Using ABINIT 10.8.3 at the PBEsol level, we search for the pressure at which the minimum direct gap of BaIBr (half-Heusler) equals 3.946 eV within 0.010 eV. Runs could be performed exclusively at 0, 2, 4 and 8 GPa, and no intermediate settings were considered.

We begin at 0 GPa, which gives 4.003 eV. A result that is too high at the outermost setting leaves only one direction open. The subsequent run therefore used 2 GPa, for which the value was 3.939 eV. This value lies within the tolerance, and the search therefore ends after two runs.